Which of 8 point defects in crystals that contain gallium has a defect formation energy of -2.639 eV, within 0.100 eV? The defect formation energy is calculated for one candidate at a time with r2SCAN in the unnamed code.

The table lists the maximum shift of a host atom of each candidate as obtained in earlier calculations.

```
candidate   crystal structure                                             defect  max. shift of a host atom (Å)
GaInSb2                   R3m  Ga-on-In antisite (site 2 of 2), cell of 32 atoms                            0.2
Ga6SbAsP4                C222  As-on-Ga antisite (next to 4 P), cell of 48 atoms                            0.2
Ga2In2AsN3                R3m         N vacancy (next to 1 Ga), cell of 31 atoms                            0.4
Li3AlGa2O6                 Cm          O vacancy (site 2 of 4), cell of 35 atoms                            0.4
Sc2AlGaN4                 I-4                   N interstitial, cell of 33 atoms                            0.6
Ga6Sb3As2P                 Cm         Ga vacancy (site 6 of 6), cell of 23 atoms                            0.5
Ba2NbGaO6              P4/mmm                Nb-on-Ga antisite, cell of 40 atoms                            0.1
AlGaInSb3                  Cm                Ga-on-In antisite, cell of 36 atoms                            0.1
```

The choice is guided by earlier results for point defects in crystals that contain gallium, in which the defect formation energy is mostly higher where the maximum shift of a host atom is larger.

The first calculation, of the As-on-Ga antisite in Ga6SbAsP4, yields 2.597 eV. The value is too high. The Nb-on-Ga antisite in Ba2NbGaO6 is calculated next, because its maximum shift of a host atom of 0.1 Å is smaller. The result is -2.633 eV. This meets the target of -2.639 eV within the tolerance, so the crystal is the one looked for.